Target formation energy across crystals that contain lead

Which of 9 crystals that contain lead has a formation energy of -0.43 eV/atom, within 0.04 eV/atom? The formation energy is calculated with rev-vdW-DF2 in CP2K, one candidate at a time.

Earlier calculations provide these volumes per atom for the candidates:

```
candidate,structure,volume per atom (Å³)
AlPbTe3,P-31m,32.76
LaPb3,Cu3Au type,31.34
Si4GePb2C5,P3m1,14.70
Li7Pb2,Cmmm,19.36
SnPbAs2,R3m,35.25
ZnPb3Se3S,R3m,32.61
Ge2Pb5C5,P3m1,19.88
Pb4Te2SeS,Pm,32.81
Cs2SnPbBr2Cl4,I4/mmm,38.13
```

The choice draws on earlier results for crystals that contain lead: there, a larger volume per atom usually comes with a lower formation energy. First calculated is Li7Pb2: -0.30 eV/atom. This is too high, so the next candidate has a larger volume per atom: Ge2Pb5C5, at 19.88 Å³. It gives 1.43 eV/atom. Contrary to the rule, the result for Ge2Pb5C5 is further from the target. Other factors besides the volume per atom play a part, and the search proceeds. Since the result lies above the target, Cs2SnPbBr2Cl4 comes next, with a larger volume per atom of 38.13 Å³. Its value is -1.61 eV/atom. The last two results, joined by a straight line, place the target at a volume per atom of about 31.05 Å³. LaPb3, at 31.34 Å³, is nearest and gives -0.44 eV/atom. That matches the target of -0.43 eV/atom, so this is the crystal sought. The search ends after four runs.